Among 13 crystals that contain gallium, the one with a band gap of 3.028 eV, within 0.200 eV, was sought. The band gap was calculated for one candidate at a time at the TPSS level with VASP. The crystal structures had been relaxed beforehand with LDA. The table below summarizes the mean atomic mass of the candidates, which was known prior to the search.

```
candidate           mean atomic mass (u)
AlGa2InO6 (R3)                        38
Al2Ga2InAs5 (Imm2)                    68
GaIn2AsP2 (P3m1)                      73
TaGaO4 (P3_121)                       52
Ga3InN4 (Cmmm)                        48
Y6GaPbBC (P4mm)                       83
Y6GaPbC2 (P4/mmm)                     83
TaGaO4 (P1)                           52
Ga2InAs2P (P3m1)                      73
La2AlGaO6 (R-3)                       47
TaGaO4 (C2)                           52
Sc2GaIn2N5 (R3m)                      46
Y6GaPbB2 (P4/mmm)                     83
```

Earlier results for crystals that contain gallium show that those with a higher mean atomic mass mostly have a smaller band gap. This trend was used to guide the choice of candidates. Initially, Sc2GaIn2N5 was calculated, and its band gap was found to be 1.867 eV. A crystal with a lower mean atomic mass was required, since the result was too low. For AlGa2InO6, with 38 u, the calculation yielded 3.056 eV. Agreement within the tolerance was thereby obtained, and the search among the crystals was ended after two runs.